The aim here is to find the strain along [010] under uniaxial stress that gives PtSnSe2S2 (Pm) a uniaxial stress of −2.774 GPa, within 0.300 GPa. I ran the calculations with PBE+D3(BJ) in VASP. The settings are limited to -2.4, -1.2, +1.2 and +2.4 %, so any run has to use one of them.

I started at +2.4 %, which gave 2.580 GPa. The value so far is too high. Since more stretching needs more tensile stress, I moved to −1.2 %, which gave −1.439 GPa. Following a straight line through the last two runs leads to about −2.4 %. The nearest available setting, −2.4 %, gave −2.938 GPa. Since this lies within the tolerance, no further runs were needed. The search took three runs in total.